We want to find the strain along [1-100] under uniaxial stress at which the minimum optical phonon frequency of SrPtAs (P6_3/mmc) comes to 45.9 cm⁻¹, to within 0.4 cm⁻¹, and use PET-OMat-S calculations in UPET for this purpose. Runs exist for -3.6, -2.4, -1.2 and 0 % and for no other settings, so the question has to be answered on this grid.

The first run, at 0 %, gives 48.1 cm⁻¹.

Since the first run, made at the end of the range, gave a value that was too high, every setting that could lower it lies on the same side. We take −2.4 % next and find 46.0 cm⁻¹. Since this lies within the tolerance, no further runs are needed. In total the search took two runs.